**The band gap of crystals that contain arsenic and the search for a given value**

The question was which of 9 crystals that contain arsenic has a band gap of 0.25 eV, within 0.05 eV. The band gap had to be calculated with PBEsol in VASP for one candidate at a time.

The known values of mean atomic mass for the candidates are these:

| candidate | structure | mean atomic mass (u) |
|---|---|---|
| AlGa2InBi2As2 | Pm | 106.13 |
| Rb3Ag3As2 | R-3m | 91.23 |
| Cr2Hg4As3I3 | Pm | 125.98 |
| AlIn2As3 | I-4m2 | 80.23 |
| Na2CdFeAs2 | P-4m2 | 60.68 |
| Ga7As6P | R3m | 69.18 |
| Li2As2C | I4/mmm | 35.15 |
| AsP2N5 | Cm | 25.86 |
| GaIn4As4P | R3m | 85.97 |

The search was guided by a trend seen in earlier results for crystals that contain arsenic, namely that a higher mean atomic mass mostly comes with a smaller band gap. The first calculation, for GaIn4As4P, gave 0.00 eV. The result being too low, the next candidate was AlIn2As3, which has a lower mean atomic mass (80.23 u). It gave 0.27 eV. This is the crystal I was looking for, so the search ends here.